## The ionisation energy of films that contain zinc and the search for a match

There are 8 films that contain zinc to choose from. We want one with an ionisation energy of 5.67 eV, give or take 0.05 eV. Each candidate is calculated in turn with PBEsol in GPAW. The crystal structures were relaxed beforehand with a different method, PBE. Past calculations have worked out the band gap for each of these crystals. The table below collects them.

| candidate | crystal structure | film | band gap (eV) |
|---|---|---|---|
| ZnWO4(001) | P2/c | 7.5 Å | 2.56 |
| MgZn2Te3(11-20) | P3m1 | 8.9 Å | 1.89 |
| Na2MgZnSb2(100) | – | 9 Å, Mg at the surface | 0.31 |
| MgZnO2(11-20) | P3m1 | 6.6 Å | 2.15 |
| ZnO(10-10) | wurtzite | 11.4 Å | 0.85 |
| ZnHgBiBr(11-20) | P3m1 | 7.0 Å | 0.65 |
| Zn2SeS(010) | Pmc2_1 | 20.5 Å | 1.52 |
| Zn3TeSeS(11-20) | P3m1 | 6.1 Å | 1.95 |

For films that contain zinc, earlier results point one way. When the band gap is larger, the ionisation energy is mostly higher too. That helps decide which candidate to try. The first candidate is MgZn2Te3(11-20). Its ionisation energy comes out at 5.47 eV. Too low. Zn3TeSeS(11-20) has a larger band gap, namely 1.95 eV, so it comes next. It gives 5.66 eV. So the search has found its crystal. It took two runs.